Target: a volume per atom of 9.81 Å³, within 0.02 Å³, for B2AsN (P-4m2). Setting varied: biaxial strain in the (100) plane. Method: PBE in CP2K. The accessible settings are limited to -1, 0, +1 and +2 %.

Starting at 0 %, the value is 9.66 Å³. It is known that stretching a crystal usually gives it more volume. The value so far is too low, so the search continues with +2 %, which yields 9.99 Å³.

A straight line through the two latest results meets the target near +0.9 %, so the next run uses +1 % and gives 9.82 Å³. The result lies close enough to 9.81 Å³, within the tolerance, and the search is complete.